The task is to find which of 10 crystals of four elements has an effective hole mass of 2.63 mₑ, within 0.10 mₑ. For this, the effective hole mass of one candidate after another is calculated with PBEsol, using Quantum ESPRESSO. Earlier calculations have provided the band gap of all candidates. They are collected in the following table.

\begin{tabular}{lrr}
\hline
candidate & structure & band gap (eV) \\
\hline
YAlInN3 & C2/m & 1.5 \\
SiGeP2O & Cc & 1.0 \\
TiGe2SnO6 & P4mm & 1.1 \\
CsTlGe2Cl6 & P4/mmm & 0.5 \\
LiLa4AuO8 & Cmmm & 1.8 \\
BaSrLi2P2 & Imm2 & 1.0 \\
Hf2SiGeO8 & I-4m2 & 4.8 \\
TiZn4SiO8 & F-43m & 2.5 \\
Mg2Sn2SeS3 & Cm & 0.7 \\
LiInCd2Se4 & I-42m & 1.1 \\
\hline
\end{tabular}

For crystals of four elements, the band gap and the effective hole mass have mostly risen together in earlier results: a larger band gap went with a larger effective hole mass. The next candidate is chosen on this basis.

The first candidate is Mg2Sn2SeS3, for which an effective hole mass of 0.60 mₑ is obtained.

The result lies below the target. For this reason TiZn4SiO8 is taken next, as its band gap is larger (2.5 eV). A value of 1.20 mₑ is obtained.

The value is too low. The next candidate is therefore Hf2SiGeO8, whose band gap of 4.8 eV is larger, and 2.68 mₑ is found for it.

This crystal is therefore the one that was looked for, and the search is complete.